This example searches among 12 crystals that contain zinc. The goal is a minimum direct gap of 1.5 eV, within 0.1 eV. Each run calculates one candidate with PBEsol+D3 in GPAW 26.7.0. Before these calculations, the structures had been relaxed with PBEsol.

We start from the mean atomic mass, which is known for all candidates:

```
candidate,mean atomic mass (u)
ZnAlGaSe4 (I-4),68
Zn3CdSeS3 (Pm),60
Ba2ZnN2 (I4/mmm),74
ZnF2 (P6_222),34
Zn3PbSe2S2 (Cmm2),78
ZnHgPbTe3 (Imm2),143
MgZn2O3 (P3m1),34
MgZnSe2 (P-4m2),62
Zn2Al3InO8 (Cm),32
Zn6TeSe4S (P3m1),72
Zn3Cd3SeS5 (P3m1),64
MgZn3Se2S2 (Cmm2),55
```

Earlier results for crystals that contain zinc show that those with a higher mean atomic mass mostly have a smaller minimum direct gap. We use this to choose the next candidate.

We start with ZnHgPbTe3. The result is 0.9 eV. This is too low. So we pick a crystal with a lower mean atomic mass: Zn3PbSe2S2, with 78 u. It gives 1.5 eV. So this is the crystal we wanted. The search took two runs.